This search examines 12 crystals of three elements for a formation energy of −1.04 eV/atom, with a tolerance of 0.08 eV/atom. Each candidate is calculated individually with MACE-MPA-0, using MACE 0.3.16. The candidates and their mean nearest-neighbour distance, as known from earlier calculations, are given in the table below.

```
candidate	mean nearest-neighbour distance (Å)
PdRuGe2 (P2_1)	2.4966
InPt5As (P4/mmm)	2.6309
LaNi4Cu (P-6m2)	2.5403
AlIn2Sb3 (P3m1)	2.7676
TiWGe4 (P4/mmm)	2.7176
Y3ScO6 (R3)	2.1770
CrMo2N3 (R-3)	2.0973
TiPt4Si3 (Pm)	2.4389
TaNbN2 (P4/mmm)	2.2241
Zr2CS (P6_3/mmc)	2.4195
TaNb3P4 (P1)	2.5117
Mg3Zn4O7 (Cm)	1.9928
```

Since earlier results for crystals of three elements show a higher formation energy mostly where the mean nearest-neighbour distance is larger, the candidates are chosen with this in view.

1. The search begins with LaNi4Cu, which gives −0.27 eV/atom.
2. As the result exceeds the target, the next candidate should have a smaller mean nearest-neighbour distance. TaNbN2, at 2.2241 Å, is chosen and yields −0.91 eV/atom.
3. The last two results, joined by a straight line, point to a mean nearest-neighbour distance of about 2.1599 Å. Calculation for the nearest remaining candidate, Y3ScO6 with 2.1770 Å, returns −3.60 eV/atom.

The screening stops here without a result. Taken together, the computed values and the selection rule indicate a mean nearest-neighbour distance between 2.1770 Å and 2.2241 Å for the wanted crystal, and none of the candidates still untried lies in that range. The value closest to the target of −1.04 eV/atom was −0.91 eV/atom, obtained for TaNbN2.